Runs with r2SCAN in VASP 6.6.1 are made on 10 sheets that contain tungsten, one candidate at a time, to find one with an ionisation energy of 4.99 eV to within 0.03 eV.

Values of mean nearest-neighbour distance already calculated for the candidates:

```
candidate     mean nearest-neighbour distance (Å)
W3MoSe8                                    2.5338
WTe2                                       2.7286
W2MoS6                                     2.4076
WSeS                                       2.4489
W2MoTe4Se2                                 2.6403
W3Se4S2                                    2.4642
W2MoTe2Se2S2                               2.5010
WMoTe3S                                    2.5645
WTeSe                                      2.6073
Nb2WSe6                                    2.5681
```

The choice is steered by earlier results for sheets that contain tungsten, in which mean nearest-neighbour distance and ionisation energy mostly move in opposite directions, a larger mean nearest-neighbour distance going with a lower ionisation energy. The first candidate is WTe2, and its ionisation energy comes out as 4.86 eV. The value falls short, so we pick W2MoTe4Se2, with a smaller mean nearest-neighbour distance of 2.6403 Å. Result: 5.01 eV. This crystal meets the target of 4.99 eV, so no further candidates need checking.